I look for a volume per atom of 43.9 Å³, within 0.6 Å³, among 10 crystals of space group P4/mmm that contain bromine. Each candidate is calculated separately with PBE in VASP.

Known mean atomic mass for all candidates:

\begin{tabular}{lr}
\hline
candidate & mean atomic mass (u) \\
\hline
Rb2IBr & 94 \\
CsSnIBr2 & 108 \\
Cs6IBrO2 & 104 \\
LiInBr2 & 70 \\
K2IBr & 71 \\
NaSnBr2F & 64 \\
Cs2IBr & 118 \\
Cs2SnPbBr6 & 107 \\
CsPbIBr2 & 125 \\
RbKIBr & 83 \\
\hline
\end{tabular}

I rely on a trend seen in earlier results for crystals of space group P4/mmm that contain bromine: a higher mean atomic mass usually means a larger volume per atom.

1. First candidate: LiInBr2. Result: 27.0 Å³.
2. That is below the target. Next is CsPbIBr2, with a higher mean atomic mass of 125 u. Result: 46.4 Å³.
3. Linear estimate: the target lies near a mean atomic mass of 118 u. The closest remaining candidate is Cs2IBr (118 u), which gives 46.6 Å³.
4. The rule of thumb fails for Cs2IBr: its result moved away from the target. The mean atomic mass alone is not enough. I continue. To lower the result, the search moves to a lower mean atomic mass, selecting CsSnIBr2 (108 u). The value obtained is 44.0 Å³.

This is the crystal I was looking for.